Objective: find the strain along [11-20] under uniaxial stress at which the volume per atom of Ge5Sn3 (P3m1) reaches 27.80 Å³, within 0.01 Å³. Method: MACE-MPA-0 calculations in MACE. Runs are available only at the following settings: 0, +0.75, +1.5 and +2.25 %.

Run 1 at 0 %: 27.72 Å³. Status: too low. Because stretching a crystal usually gives it more volume, the search moves to +1.5 %, which yields 27.89 Å³. From a straight line through the two latest results, the target falls at roughly +0.71 %. The closest available setting is +0.75 %. It yields 27.80 Å³. The target of 27.80 Å³ is met within tolerance, and the search stops here.